Among 10 crystals that contain sulfur, we look for a mean nearest-neighbour distance of 2.4063 Å, within 0.0200 Å. The mean nearest-neighbour distance of each candidate is calculated in turn, with PBE in GPAW. The mean atomic mass of all candidates is known beforehand and is given in the table.

| candidate | structure | mean atomic mass (u) |
|---|---|---|
| Ag2Sb2Te3S3 | Cm | 94 |
| V2NiS4 | C2/m | 41 |
| CrFeS2 | P-3m1 | 43 |
| GaCuSeS | P3m1 | 61 |
| In4Te2SeS | Cm | 103 |
| Pb5Se4S | Immm | 138 |
| Cd2Hg2Se3S | Pm | 112 |
| MgZn2CdS4 | Pm | 49 |
| Na2S | Pnma | 26 |
| ZnCuSeS | P3m1 | 60 |

Among crystals that contain sulfur, a higher mean atomic mass has mostly gone with a larger mean nearest-neighbour distance in earlier results. This tells us where to look first.

1. We start with V2NiS4. Its mean nearest-neighbour distance is 2.3333 Å.
2. To bring the result up, we pick a crystal with a higher mean atomic mass, namely MgZn2CdS4 at 49 u. The calculation gives 2.3953 Å.

That is within the tolerance, so this crystal is the one we wanted.